### Screening crystals of space group Fm-3m that contain chlorine for a given formation energy

This entry searches 11 crystals of space group Fm-3m that contain chlorine for one with a formation energy of −1.444 eV/atom, within 0.040 eV/atom. Candidates are calculated one by one with r2SCAN in GPAW. Candidates and their known mean atomic mass:

```
candidate   mean atomic mass (u)
K2InAuCl6                  60.27
K2PtCl6                    54.00
K2SnCl6                    45.51
Cs2SnCl6                   66.36
Cs2AuSbCl6                 79.72
LiTlCl3                    63.53
K3LaCl6                    46.89
Tl2SnCl6                   82.24
Cs2LiLaCl6                 62.44
Na3YCl6                    37.06
Cs2PbCl6                   76.19
```

The choice follows a trend seen in earlier results for crystals of space group Fm-3m that contain chlorine. There, a higher mean atomic mass mostly means a higher formation energy.

1. The first candidate is Na3YCl6. Its formation energy is −2.167 eV/atom.
2. The result is below the target. K2InAuCl6 has a higher mean atomic mass (60.27 u) and is tried next. It gives −1.443 eV/atom.

That matches −1.444 eV/atom. Search done after two runs.